**Screening crystals of space group C2/m for a set value of shear modulus**

Which of 16 crystals of space group C2/m has a shear modulus of 53.5 GPa, within 4.0 GPa? The shear modulus is calculated with SevenNet-l3i5+D3(BJ) in SevenNet, one candidate at a time.

Values of the formation energy from earlier calculations are given below for all candidates.

```
candidate    formation energy (eV/atom)
Na3Ag2Cl5                        −1.371
SiGe3O8                          −1.957
Sb2TeSe4                         −0.105
Sb4Te3Se3                        −0.207
Y6ScInN8                         −1.638
Li2YBiS4                         −1.434
YSc2In2N5                        −1.149
Na3Li3CdBr8                      −1.616
Hf2SnS6                          −1.305
Sc4InN5                          −1.658
AlInCu2O4                        −1.569
SiSn3O8                          −1.926
Y2SiGeO7                         −2.967
ZrSn3S8                          −0.804
WMoTeSe3                         −0.515
Sb2Te2Se                         −0.186
```

For crystals of space group C2/m, earlier results indicate that the shear modulus is mostly lower where the formation energy is higher. This serves as a guide.

The first candidate is SiSn3O8. Its shear modulus comes out as 102.9 GPa. The result exceeds the target. The next candidate should have a higher formation energy, and Hf2SnS6, at −1.305 eV/atom, is chosen. It yields 25.8 GPa. The last two results, taken on a straight line, point to a formation energy near −1.528 eV/atom. The next candidate is therefore AlInCu2O4, at −1.569 eV/atom, which gives 52.1 GPa. This crystal fulfils the condition. The search ends after three runs.